Finding the biaxial strain in the (010) plane that sets the strain normal to the plane of LiAgS (Cmcm)

For LiAgS (Cmcm), the biaxial strain in the (010) plane is changed until the strain normal to the plane is −1.0 %, within 0.1 %. All runs are done with PET-OMAD-S in UPET. Only the values -2, -1, +1 and +2 % can be sampled in the calculations.

The starting point is +1 %. It gives −0.4 %. The value is too high at this point. We moved to +2 %, since a crystal that is stretched in a plane usually gets thinner across it. The new value is −1.0 %. This meets the target of −1.0 % within the tolerance. The search ends.